We want the volume per atom of ZrHf3O8 (Amm2) to come to 11.354 Å³, within 0.009 Å³, and ask which strain along [001] under uniaxial stress achieves this. The answer comes from PBE calculations in VASP 6.6.1. We can carry out runs at -1, -0.5, 0, +0.5 and +1 % and at no other settings.

Starting at 0 %, we find 11.304 Å³.
So far the value is too low. Physics gives a clear hint here: stretching a crystal usually gives it more volume. Following that hint, we move to +0.5 % and obtain 11.350 Å³.
That is close enough to the target of 11.354 Å³, so we stop.